Biaxial strain in the (010) plane as a control on the density of NbMo3S8 (Pmm2)

The task was to find the biaxial strain in the (010) plane that brought the density of NbMo3S8 (Pmm2) to 4.756 g/cm³, within 0.020 g/cm³. Calculations were done with r2SCAN+D3(BJ) in VASP 6.6.1. Only the settings -2.4, -1.2, 0, +1.2 and +2.4 % were accessible to the calculations.

At 0 %, the first result was 4.858 g/cm³. Because stretching a crystal usually lowers its density, and the value so far was too high, we moved to +2.4 %. It gave 4.668 g/cm³.

A straight line through the last two runs reached the target at about +1.3 %. The nearest available setting was +1.2 %, which gave 4.762 g/cm³. That result lay close enough to the target of 4.756 g/cm³, so no further runs were made.